For TiSiC2 (P6_3mc), where does the band gap hit 1.24 eV, to within 0.01 eV, as we vary the biaxial strain in the (0001) plane? We find out with PBEsol in FLEUR MaX-R8.1. Now, runs can be done at -1.5, 0, +1.5 and +3 %, but not at any other setting.

Our opening run at +1.5 % yields 1.18 eV. That's below the target. Since one run can't tell us the direction, we add a run at -1.5 %, which gives 1.10 eV.

The linear estimate from the last two runs is about +3.8 %. We take +3 %, as close as we can get, which gives 1.25 eV. This lands close enough to 1.24 eV, so we are done after three runs.